Finding the thickness of a film with (110) faces at which AlP (zinc blende) reaches a target electron affinity

The question here is at which thickness of a film with (110) faces the electron affinity of AlP (zinc blende) reaches 4.97 eV, within 0.03 eV. Calculations with HSE03 in VASP are used to answer it. The crystal structures had been relaxed beforehand with r2SCAN. Only the settings 5.8, 9.7, 13.5 and 17.4 Å were available for the runs.

A first run is made at 13.5 Å and gives 4.45 eV.

Since the value is too low and one run alone cannot show the direction, a second run follows at 9.7 Å, giving 4.50 eV.

The last step went the right way but not far enough, so the next run is at 5.8 Å, further on. It gives 4.98 eV.

The tolerance is satisfied at this point, which concludes the search.